# Crystals that contain iridium: a search by longitudinal speed of sound

Among 9 crystals that contain iridium, which one has a longitudinal speed of sound of 5.39 km/s, within 0.04 km/s? Calculations with SevenNet-0 in SevenNet check one candidate at a time.

Earlier calculations give the volume per atom of each candidate. The table lists them.

```
candidate,structure,volume per atom (Å³)
Co3IrSi3Ge,R3,12.0
TaCo5IrMo,Amm2,12.3
HfTiIr6,Fm-3m,15.1
NiCuIr2,P-6m2,13.1
CuIr,P-3m1,13.5
Al5CoCuIrRu2,Pm,13.1
Co3Ir5Mo8,Fmm2,14.3
IrO2,Pa-3,10.0
Al5CoCuPt2Ir,Pm,13.7
```

For crystals that contain iridium, those with a larger volume per atom mostly have a lower longitudinal speed of sound. This guides the choice.

Start with HfTiIr6. The result is 4.37 km/s. Below the target. The next candidate, TaCo5IrMo, has a smaller volume per atom of 12.3 Å³. It gives 4.90 km/s. This is too low, so we need a smaller volume per atom. Co3IrSi3Ge has 12.0 Å³. Its result is 5.39 km/s. So this is the crystal we wanted. It meets 5.39 km/s.